This search targets a shear modulus of 34 GPa, within 4 GPa, among 12 crystals that contain phosphorus. Each candidate is calculated separately with MACE-MPA-0 in MACE.

The table lists the formation energy for every candidate, taken from previous calculations.

```
candidate	structure	formation energy (eV/atom)
KTi2PC	P4mm	-0.435
AlB2AsP2	P3m1	-0.136
In6SbAs4P	R3	-0.222
V6PN2	P-31m	-0.731
Li4Zn4As3P	P-43m	-0.527
Nb2AsP	Cc	-0.815
Nb2MnCrP2	Pmn2_1	-0.807
In8Sb3As3P2	P3m1	-0.167
Ta2AsP	Imm2	-0.680
AlGaTlP3	Imm2	-0.272
TaWMo2P4	Pmm2	-0.629
Al2PN	Pmn2_1	-0.838
```

Among crystals that contain phosphorus, previous calculations indicate that those with a higher formation energy tend to have a lower shear modulus. The search uses this trend.

The first candidate is Nb2MnCrP2, with a shear modulus of 98 GPa. The result exceeds the target. We turn to KTi2PC, whose formation energy is higher at -0.435 eV/atom, and obtain 18 GPa. The last two results, joined by a straight line, point to a formation energy of roughly -0.509 eV/atom. Li4Zn4As3P, with -0.527 eV/atom, is nearest among those left and returns 36 GPa. The search concludes with this crystal, which matches the target.